Which of these 9 crystals of space group I-4 has a minimum direct gap of 1.952 eV, to within 0.200 eV? We find out by calculating candidates one after another with r2SCAN+rVV10 in VASP 6.6.1.

We already have the mean nearest-neighbour distance of every candidate from earlier calculations. The table sums it up.

```
candidate    mean nearest-neighbour distance (Å)
Ga2HgS4                                     2.32
AlGaAu2S4                                   2.32
AlPSe4                                      2.25
AlPO4                                       1.56
Ga2HgSe4                                    2.45
CuAgHgSiSe4                                 2.40
Na2AlGaS4                                   2.38
AlPS4                                       2.08
BPO4                                        1.47
```

Earlier results for crystals of space group I-4 show that a larger mean nearest-neighbour distance mostly goes with a smaller minimum direct gap. We use that to guide the choice.

For the first candidate, AlPS4, the minimum direct gap is 2.991 eV. The result is above target, so a larger mean nearest-neighbour distance is called for. AlPSe4 has 2.25 Å and comes out at 1.954 eV. This is the crystal we were looking for, so the search stops after two runs.